**Tuning the work function of Co2PBr (P-6m2) by thickness of a film with (11-20) faces**

This section records a search for the thickness of a film with (11-20) faces at which the work function of Co2PBr (P-6m2) equals 4.928 eV to within 0.010 eV. All runs used PBEsol in GPAW 26.7.0. The structures used here were relaxed beforehand with PBE. I can only run the calculation at the following settings: 4.9, 6.5, 8.1 and 9.8 Å.

At 8.1 Å, the first run gives 4.908 eV.

Too low, but from one run alone I could not tell which way to move. A second run at 9.8 Å gives 4.935 eV.

This is within the tolerance, so I ended the search here.